Finding the right share of Ga replaced by Al for a target band gap in GaP (zinc blende)

My question here is simple: what share of Ga replaced by Al brings the band gap of GaP (zinc blende) to 2.246 eV, give or take 0.010 eV? To find out, I ran G0W0@PBE calculations in VASP. The structures themselves come from an earlier relaxation with PBEsol. The settings available to me were limited to 0, 25, 50, 75 and 100 %.

At 50 %, the result is 2.110 eV. The result is too low, and I do not yet know which way to turn. At 0 %, I get 1.986 eV.

That step went the wrong way, so I tried 100 %, on the other side. It gives 2.243 eV. This is within the tolerance, so the search is over.

The table below lists every run I have just described, in the order in which I carried them out.

```
share replaced (%)	band gap (eV)
50	2.110
0	1.986
100	2.243
```